**Locating the biaxial strain in the (001) plane at which BaZr2PbO6 (I4mm) attains a given density**

Using UPET 0.3.1 with PET-OMAD-S, we determine the biaxial strain in the (001) plane at which the density of BaZr2PbO6 (I4mm) comes to 7.030 g/cm³, allowing a tolerance of 0.010 g/cm³. Runs are limited to -1.6, -0.8, 0, +0.8 and +1.6 %, and no intermediate settings are available.

The first run, at +1.6 %, gives 6.957 g/cm³. Physically, stretching a crystal usually lowers its density. As the value so far is too low, the next run was made with +0.8 %, which yields 7.033 g/cm³. The deviation from the target is now within the tolerance. In all, two runs were made.